Which of 11 films with (11-20) faces has an ionisation energy of 6.634 eV, within 0.070 eV? To answer this, the ionisation energy is computed for each candidate in turn, with HSE06@PBE in GPAW 26.7.0. These calculations used structures relaxed in advance with PBE.

Earlier calculations give the following values of band gap for the candidates.

| candidate | crystal structure | film | band gap (eV) |
|---|---|---|---|
| In3AsP2(11-20) | P3m1 | 4.3 Å | 2.34 |
| Mg2AsI(11-20) | R3m | 11.2 Å | 1.93 |
| HfAl2CdO6(11-20) | P-3m1 | 5.1 Å | 3.98 |
| ZnCd2SeS2(11-20) | P3m1 | 4.1 Å | 3.08 |
| Al2GaSb2As(11-20) | P3m1 | 8.6 Å | 1.39 |
| AlGaSbAs(11-20) | R3m | 10.6 Å | 1.07 |
| KYS2(11-20) | R-3m | 6.1 Å | 3.05 |
| Cd2TeSe(11-20) | P3m1 | 6.8 Å | 2.32 |
| ZnCdO2(11-20) | P3m1 | 5.2 Å | 2.47 |
| Al2GaP3(11-20) | P3m1 | 7.8 Å | 2.10 |
| BeCdHgTe3(11-20) | P3m1 | 8.9 Å | 1.87 |

Among films with (11-20) faces, earlier calculations indicate that those with a larger band gap generally also have a higher ionisation energy, and the selection was made on this basis.

Starting with Cd2TeSe(11-20), the calculated value is 6.098 eV.

To raise the result, a candidate with a larger band gap is selected: KYS2(11-20) (3.05 eV), giving 4.962 eV.

For KYS2(11-20), the value departs from the target against the expected trend. This shows that other factors besides the band gap play a part. The search continues. Since the result is too low, HfAl2CdO6(11-20) is chosen next for its larger band gap of 3.98 eV. Its calculated value is 6.957 eV.

To lower the result, a candidate with a smaller band gap is selected: ZnCd2SeS2(11-20) (3.08 eV), giving 6.650 eV.

This crystal is therefore the one sought.